Crystals that contain fluorine: finding a match for a target density

Which of these 11 crystals that contain fluorine has a density of 5.641 g/cm³, within 0.100 g/cm³? We find out by calculating density for one candidate after another with PBE in the unnamed plane-wave code.

We already have the mean atomic mass for every candidate, listed below.

| candidate | mean atomic mass (u) |
|---|---|
| Cs4PtIrF12 (P-3m1) | 64 |
| SrCdPF (P4/nmm) | 63 |
| CsTlIF2 (Imm2) | 100 |
| Ba2Cd2BiAsF2 (P2_1/m) | 103 |
| HfGaP2F (P-6m2) | 66 |
| Li2AuF5 (Cmcm) | 38 |
| ZnPb2F6 (I4/mmm) | 66 |
| ScHF (half-Heusler) | 22 |
| CsTlBrF2 (Imm2) | 91 |
| Cu2SnF6 (P-31m) | 40 |
| K2AuF4 (C2/m) | 50 |

In crystals that contain fluorine, the trend from earlier results is that the density is mostly higher where the mean atomic mass is higher. We'll let that guide the choice.

1. We begin with K2AuF4 and get a density of 4.504 g/cm³.
2. Since the result is below the target, we pick HfGaP2F with its higher mean atomic mass of 66 u. That gives 5.637 g/cm³.

So the search stops here: this crystal is the one, found after two runs.